## Adjusting thickness of a film with (0001) faces to reach a chosen density of states near the Fermi level in Zr (P6/mmm)

The question addressed is which thickness of a film with (0001) faces gives Zr (P6/mmm) a density of states near the Fermi level of 1.6 states/eV per atom to within 0.1 states/eV per atom. The answer comes from a series of PBE calculations in Quantum ESPRESSO 7.5. No runs can be made between the listed settings, which are 5.2, 8.4, 11.5 and 14.7 Å.

A first calculation at 14.7 Å yields 1.1 states/eV per atom. With the starting setting at the edge of what is available and its result below the target, the search can only proceed in one direction. It moves to 8.4 Å, where the calculation returns 1.4 states/eV per atom. The value approached the target but did not reach it, so the next run is made further along, at 5.2 Å, giving 1.6 states/eV per atom. Since the result falls inside the tolerance, the search is complete after three runs.